Search over biaxial strain in the (0001) plane for Sn2TeSeS2 (P3m1): the in-plane stress should come to 0.934 GPa within 0.200 GPa. Calculations: LDA, SIESTA 5.4.2. Calculations can be done at -2, -1, +1 and +2 % only.

At −2 % the calculation gives −2.320 GPa. The value so far is too low. Since more stretching needs more tensile stress, the next setting is +1 %, which gives 1.025 GPa. That is near enough to 0.934 GPa, so the search ends after two runs.